Setting the in-plane stress of Si2GeN4 (P2_1/m) by adjusting the biaxial strain in the (010) plane

The aim is to find the biaxial strain in the (010) plane giving Si2GeN4 (P2_1/m) an in-plane stress of −2.28 GPa, accurate to 0.50 GPa. Each run is a PBEsol calculation in VASP 6.6.1. The runs are restricted to -1, -0.5, +0.5 and +1 %. No other settings can be used.

Starting at +0.5 %, the result is 2.71 GPa. The current value is too high. It is known that more stretching needs more tensile stress, so −0.5 % is the sensible next step. The run at −0.5 % gives −2.33 GPa. This meets the target of −2.28 GPa within the tolerance, so no further runs are needed. An interpolation between the runs puts exactly −2.28 GPa at roughly −0.490 %.